This section traces a search for the pressure at which the density of H5C9SClO (P-1) equals 1.871 g/cm³, within 0.020 g/cm³, based on r2SCAN+D3(BJ) calculations performed in the unnamed plane-wave code. No settings other than 0, 1, 2, 3 and 4 GPa were considered in the runs.

The search opens with a run at 4 GPa, which gives 2.057 g/cm³. The current value is too high, and the physics offers a clear guide here: pressure raises the density. Following this, the search turns to 2 GPa, where the value is 1.940 g/cm³.

The last two runs, joined by a straight line, point to roughly 0.8 GPa. At 1 GPa, the closest setting available, the value is 1.861 g/cm³. The value falls within the tolerance, and the search stops here, having used three runs.